Aim: find the biaxial strain in the (001) plane at which Au2Pb (cubic Laves) has a volume per atom of 21.10 Å³, within 0.03 Å³. Method: PBEsol, run in VASP 6.6.1. The choice is restricted to -2, -1, 0, +1 and +2 %.

At 0 %, the first calculation gives 20.94 Å³. The value so far is too low. Since stretching a crystal usually gives it more volume, the next setting is +2 %, on the side this points to. It gives 21.20 Å³. The last two runs, joined by a straight line, point to about +1.2 %. The run is made at +1 %, the nearest setting, and gives 21.11 Å³. This is close enough, and the search ends.